Finding the biaxial strain in the (0001) plane at which B5As2P3 (R3m) reaches a given volume per atom

The target is a volume per atom of 12.839 Å³ for B5As2P3 (R3m), within 0.030 Å³, and the setting to find is the biaxial strain in the (0001) plane. The runs used GFN1-xTB in tblite 0.8.0. The available settings for runs are 0, +1, +2 and +3 %, and no others.

I started at 0 %, which gives 12.400 Å³. The value so far is too low. Since stretching a crystal usually gives it more volume, the next run was +1 %, which gave 12.614 Å³. A straight line through the last two runs reaches the target at about +2.1 %. The nearest available setting is +2 %, which gives 12.829 Å³. That is close enough to 12.839 Å³, so no further runs are needed.